Which biaxial strain in the (001) plane gives ZrN (rock salt) a volume per atom of 12.69 Å³, within 0.04 Å³? Runs with PBE in CP2K are used to find it. Runs are available only at 0, +1.2, +2.4 and +3.6 %.

Starting at 0 %, the calculation gives 12.24 Å³.

The last result was too low. The next setting was chosen on the side indicated by a known effect. That effect is that stretching a crystal usually gives it more volume. With +2.4 %, the value is 12.71 Å³. This is within the tolerance of the target, so the search stops.